# Biaxial strain in the (110) plane and the density of TaVTe8 (P422)

Target: a density of 6.704 g/cm³ (within 0.020 g/cm³) for TaVTe8 (P422). The biaxial strain in the (110) plane is varied and each setting is calculated with PBE in VASP 6.6.1. The answer is limited to the computed settings, which are 0, +1.2, +2.4 and +3.6 %.

First run: +3.6 %, giving 6.585 g/cm³. The current result is too low, and stretching a crystal usually lowers its density. The search therefore moves to +1.2 %. This gives 6.846 g/cm³.

Drawing a straight line through the last two runs puts the target near +2.5 %. The closest available setting is +2.4 %, which gives 6.714 g/cm³. This is within the tolerance of the target, and the search ends after three runs.